Problem: find the pressure for which the density of NiSi3P4 (I-42m) equals 3.261 g/cm³ within a tolerance of 0.008 g/cm³. Calculations use r2SCAN in VASP 6.6.1. Consider only 0, 2, 4 and 6 GPa, since runs at any other setting are not possible here.

The run at 0 GPa returns 3.209 g/cm³. The current result is too low. It is known that pressure raises the density. The search therefore moves to 2 GPa, which gives 3.262 g/cm³. Since this agrees with the target 3.261 g/cm³ within the tolerance, the search stops here. The exact value 3.261 g/cm³ corresponds, by interpolation between runs, to about 1.96 GPa.